A crystal with the wanted shear modulus among crystals that contain aluminium

You want to know which of 11 crystals that contain aluminium comes to a shear modulus of 79 GPa, give or take 3 GPa. I work through them one at a time with PET-OMat-S in UPET.

The table below lists the volume per atom of each candidate from earlier calculations.

| candidate | volume per atom (Å³) |
|---|---|
| Al3GaInSb5 (Pm) | 31.392 |
| Al2Cu (antifluorite) | 16.023 |
| NbCr2Al2MoC2 (P3m1) | 12.717 |
| Al6Cu2Ru (P-3m1) | 16.414 |
| AlSbAsN (P3m1) | 20.896 |
| Al6CuRuMo (I4mm) | 17.233 |
| TiAl2Cu (Pmn2_1) | 14.899 |
| AlGa2BP2N2 (Pm) | 13.808 |
| Al8Ag3Au4Pt (P1) | 17.310 |
| Al2Ni3Pt3 (Pmmm) | 13.210 |
| HfCr2AlN4 (P2/m) | 9.525 |

I let earlier results for crystals that contain aluminium guide the choice. In those, the shear modulus is mostly lower where the volume per atom is larger. My first calculation is for Al6CuRuMo and gives 27 GPa. That is too low, so I take a crystal with a smaller volume per atom next: HfCr2AlN4, whose volume per atom is 9.525 Å³. It gives 161 GPa. From the last two results, a straight line gives about 14.242 Å³ for the volume per atom. I take AlGa2BP2N2 (13.808 Å³), the nearest candidate left, and get 80 GPa. That is within the tolerance, so this is the crystal the search was for.